Which value of the biaxial strain in its plane brings TlI (single layer) to the wanted band gap

My goal was a band gap of 3.248 eV for TlI (single layer), within 0.006 eV, by adjusting the biaxial strain in its plane. I did the calculations in VASP at the LAK level. Before these calculations I had relaxed the crystal structures with r2SCAN+rVV10. Runs are possible only at 0, +1.5, +3 and +6 %.

My first run, at 0 %, gave 3.219 eV. The value from my first run was too low, and that run had used the last setting available in that direction. That left one side only, so I tried +3 % and got 3.275 eV. Following a straight line through the last two results, I expected the target near +1.6 %. So I tried +1.5 %, the nearest setting, and got 3.248 eV. That falls within the tolerance, so I did not need further runs. It took three runs in all.